Out of 11 crystals that contain zirconium, we want the one with a formation energy of −2.54 eV/atom, within 0.10 eV/atom. Candidates are calculated in turn with TPSS, using VASP 6.6.1.

We already have the mean nearest-neighbour distance for all candidates from earlier calculations. Here they are.

\begin{tabular}{lrr}
\hline
candidate & structure & mean nearest-neighbour distance (Å) \\
\hline
Ba3ZrTi2O9 & Amm2 & 2.122 \\
Zr2HfN3 & P-3m1 & 2.269 \\
ZrHfNb2N4 & P3m1 & 2.236 \\
ZrHfB2 & P4/mmm & 2.428 \\
ZrHfTi2N4 & P4/mmm & 2.198 \\
ZrTaNb2N4 & P3m1 & 2.223 \\
ZrHfO4 & P-4m2 & 2.081 \\
Zr10AlSnPb6 & P-31m & 2.922 \\
ZrNb2WN4 & P3m1 & 2.197 \\
Li5ZrAs2N & P4/mmm & 2.262 \\
ZrGeO4 & Cmmm & 1.962 \\
\hline
\end{tabular}

Earlier results for crystals that contain zirconium show that those with a larger mean nearest-neighbour distance mostly have a higher formation energy. We use this to choose the next candidate.

The first calculation, for ZrTaNb2N4, gives a formation energy of −1.27 eV/atom. Above the target, so a smaller mean nearest-neighbour distance is next: ZrGeO4 with 1.962 Å. Result: −2.49 eV/atom. That matches the target −2.54 eV/atom within the tolerance, so this is the crystal we wanted.